Which of 10 crystals of four elements has an effective hole mass of 1.230 mₑ, within 0.040 mₑ? The candidates were calculated one at a time with PBE in GPAW to answer this. Each structure entered these calculations after a prior relaxation with r2SCAN.

Earlier calculations give the minimum direct gap of every candidate, and these values are collected in the following table.

```
candidate    structure  minimum direct gap (eV)
SrCaTi2O6         Amm2                    2.475
Zn2Cd3HgS6          Cm                    0.937
Zn2CdHgS4           Cm                    0.858
TaPb2BiO6         C2/m                    2.151
Zn2Cd3HgSe6         Cm                    0.367
MgBeCd2S4         P3m1                    1.730
BaZr2PbO6         Amm2                    3.808
Al2InAsP2           Cm                    1.715
MgCd2HgS4         P3m1                    0.802
Al2GaSb2As        Imm2                    0.571
```

For crystals of four elements, previous results indicate that the effective hole mass is mostly larger when the minimum direct gap is larger, and the search made use of this.

The first candidate is Zn2CdHgS4, whose effective hole mass comes out as 0.316 mₑ.

As the result falls short of the target, SrCaTi2O6, with a larger minimum direct gap of 2.475 eV, is calculated next and gives 1.256 mₑ.

This crystal meets the target within the tolerance and ends the search.